The aim is to find the biaxial strain in the (001) plane that gives YIn2N3 (Immm) a minimum direct gap of 0.44 eV, to within 0.01 eV. Runs with PBE in GPAW 26.7.0 settle the question. Runs are available only at the following settings: -0.8, 0, +0.8 and +1.6 %.

A first run at 0 % yields 0.52 eV. That is too high. One run does not show which way to go, so a second run follows at −0.8 %. It gives 0.56 eV.

A straight line through the last two runs reaches the target at about +1.60 %. The nearest available setting is +1.6 %, which gives 0.43 eV. That is within the tolerance of the target, so the search ends after three runs in total.

All runs from this section are collected below, in the order in which they were made.

| strain (%) | minimum direct gap (eV) |
|---|---|
| 0 | 0.52 |
| −0.8 | 0.56 |
| 1.6 | 0.43 |